# Target mean nearest-neighbour distance for PtRhO4 (Pmmm): search over biaxial strain in the (001) plane

For PtRhO4 (Pmmm), we look for the biaxial strain in the (001) plane at which the mean nearest-neighbour distance equals 1.999 Å to within 0.002 Å. Each run uses PBE in Quantum ESPRESSO 7.5. The setting can take the values -2.4, -1.2, 0, +1.2 and +2.4 %, and runs at intermediate settings are not possible.

A first run at -1.2 % yields 1.976 Å.

The current result is too low, and stretching a crystal usually moves its atoms apart. The search accordingly continues with +1.2 % and obtains 1.998 Å. That meets the target of 1.999 Å within the tolerance. The search ends after two runs.